The task is to determine the biaxial strain in the (001) plane that brings the band gap of Ga8SbAs6P (Pmm2) to 0.349 eV within 0.010 eV. All runs use PBEsol in SIESTA. Only the settings -2, -1, 0, +1 and +2 % can be run.

The search starts at 0 %, which gives 0.440 eV. Since the result exceeds the target and a single point gives no direction, a probe at -2 % follows. It returns 0.484 eV. The result moved away from the target, so the search reverses to +1 %, which gives 0.346 eV. This satisfies the tolerance, so no further runs are needed. Total: three runs.